Bi3Te2Se (P3m1): vary biaxial strain in the (0001) plane until the strain normal to the plane is 0.59 % (tolerance 0.10 %). Calculated with PBE+D3(BJ) using VASP. Runs are available only at -1, -0.5, +0.5 and +1 %.

Run 1, at +1 %: -1.11 %. Value so far is too low. Since a crystal that is stretched in a plane usually gets thinner across it, the next setting is -0.5 %, which gives 0.56 %. The result is close enough to 0.59 %. Search ends.